We look for the biaxial strain in its plane at which the ionisation energy of CdBr2 (single layer) reaches 8.087 eV within 0.008 eV, and answer this with HSE06 calculations in Quantum ESPRESSO. For the structures, we rely on a prior relaxation with PBE. Only the settings -0.75, 0, +0.75 and +1.5 % are open to calculation.

Our first run uses 0 % and returns 8.065 eV. Since the result is too low and one run does not fix the direction, a second run follows at +1.5 %. It gives 8.132 eV. Drawing a straight line through the last two results, we expect the target at about +0.49 %. The nearest setting, +0.75 %, yields 8.105 eV. The search ends without a match. Between 0 % and +0.75 % the results pass 8.087 eV, but neither is close enough. The best of them is +0.75 %, which gives 8.105 eV. Interpolating linearly between the two results gives roughly +0.41 % for the target.